Using r2SCAN+rVV10 in the unnamed code, I searched for the strain along [001] under uniaxial stress at which the calculated volume per atom of V3Ni2 (I4/mmm) equals 11.78 Å³ to within 0.01 Å³. Calculations can be carried out only at the following settings: -1, 0, +1 and +2 %.

I began at +2 % and obtained 11.93 Å³. Given that stretching a crystal usually gives it more volume, and that the value so far was too high, the appropriate next setting was 0 %. At this setting I found 11.83 Å³.

A linear estimate from the last two runs places the target near -1.0 %. I therefore ran at -1 %, the closest setting available, and obtained 11.78 Å³. This lies within the tolerance around the target of 11.78 Å³, so I ended the search after three runs.